# Finding the biaxial strain in the (001) plane that gives La2Ti2O7 (Cmc2_1) a chosen effective electron mass

The effective electron mass of La2Ti2O7 (Cmc2_1) is to be brought to 1.242 mₑ, within 0.010 mₑ, by a suitable choice of biaxial strain in the (001) plane. The calculations use PBEsol in the unnamed code. Only the settings 0, +1, +2 and +3 % are available for runs.

Starting at +3 %, the calculation gives 1.194 mₑ.

The search began at the edge of the available settings, where the result came out too low. This leaves one direction open, and the run with +2 % gives 1.238 mₑ.

The result lies within the tolerance, and the search stops here.